**Matching a prescribed maximum zone-centre phonon frequency without LO shift within a set of crystals of four elements**

To find which of 12 crystals of four elements reaches a maximum zone-centre phonon frequency without LO shift of 278 cm⁻¹ within 2 cm⁻¹, the candidates are calculated one by one with EAM in LAMMPS 22 Jul 2025. The mean atomic mass is already known for every candidate and is listed below.

| candidate | mean atomic mass (u) |
|---|---|
| Fe3Co3Ni4Pd2 (Cm) | 66.0 |
| TiNiCuW (F-43m) | 88.5 |
| AlCuAgPt (F-43m) | 98.4 |
| FeCo2Ni4Cu (Pmm2) | 59.0 |
| NiCuAgPt (Pmmm) | 106.3 |
| Fe2Ni8PdPt (Pm) | 73.6 |
| AlFeCo3Pd3 (P-4m2) | 72.4 |
| FeNiCuPd (Pmm2) | 71.1 |
| FeNiPdPt (P2/m) | 104.0 |
| FeNiPdPt (Pmmm) | 104.0 |
| TaAlWMo (F-43m) | 121.9 |
| Fe2CoNi3Pd2 (Pmm2) | 69.9 |

For crystals of four elements, earlier results indicate that a higher mean atomic mass usually comes with a lower maximum zone-centre phonon frequency without LO shift. The search uses this as a guide.

With FeNiPdPt (Pmmm) as the first candidate, the result is 254 cm⁻¹. With the value too low, TiNiCuW follows, having a lower mean atomic mass of 88.5 u. It gives 279 cm⁻¹. Since the result is close enough to the target of 278 cm⁻¹, this is the crystal sought, found after two runs.